From 13 crystals that contain aluminium, a crystal with a band gap of 3.97 eV, within 0.10 eV, was sought. Each candidate was calculated individually with RPBE in VASP 6.6.1. Earlier calculations had given the mean nearest-neighbour distance of every candidate. These values are collected in the following table.

```
candidate	mean nearest-neighbour distance (Å)
HfAl2PbO6 (P4/mmm)	2.01
LiAl (Fd-3m)	2.77
AlCu2Mo (F-43m)	2.64
Al2O3 (R3m)	1.89
LaYAl2O6 (P4/mmm)	2.04
AlBSbP (P3m1)	2.18
AlInAsP (P3m1)	2.52
Al2BP3 (I-4m2)	2.23
ScAlN2 (P4/nmm)	2.03
Al2RhIr (P4/mmm)	2.62
Al4As3P (Pm)	2.45
AlCu (CsCl type)	2.62
ScAl2BiO6 (I-42m)	2.00
```

Earlier results for crystals that contain aluminium showed that those with a larger mean nearest-neighbour distance mostly had a smaller band gap. This guided the choice of candidates.

A first calculation for Al2RhIr yielded a band gap of 0.00 eV.

The result was too low, so a crystal with a smaller mean nearest-neighbour distance was chosen next: Al2O3, with a mean nearest-neighbour distance of 1.89 Å. It gave 3.96 eV.

This crystal was therefore the one sought, and the search ended.